## Setting the density of FeRu (Cmmm) through adjustment of the pressure

The aim is to find the pressure at which the density of FeRu (Cmmm) reaches 10.41 g/cm³, to within 0.03 g/cm³. This is answered with PBE calculations in VASP 6.6.1. Runs may be carried out at 0, 4, 8, 12 and 16 GPa, and at no other settings.

A first calculation at 0 GPa returns 9.86 g/cm³.

The value so far is too low. Since pressure raises the density, the next setting lies on the side this indicates, and 4 GPa gives 10.05 g/cm³.

A straight line through the last two runs reaches the target at about 11.6 GPa. The nearest available setting is 12 GPa, which gives 10.39 g/cm³.

The target is reached to within tolerance, and the search ends.